**Biaxial strain in the (001) plane needed for the target volume per atom of Si3GeO8 (P-4)**

This report tracks a search for the biaxial strain in the (001) plane that brings the volume per atom of Si3GeO8 (P-4) to 15.40 Å³ within 0.02 Å³, using PET-MAD-S 1.6 in UPET. The available settings are limited to 0, +0.5, +1 and +1.5 %.

The first result, at 0 %, is 15.13 Å³. So far the result is too low, and stretching a crystal usually gives it more volume. The search therefore moves to +1 %, giving 15.36 Å³.

The last step moved toward the target without reaching it. At +1.5 %, further on, the result is 15.47 Å³. Neither +1 % nor +1.5 %, adjacent among the available settings, comes within tolerance of the target, although 15.40 Å³ lies between their results. The nearer one is +1 % (15.36 Å³). Interpolating linearly, the target would be reached at about +1.18 %.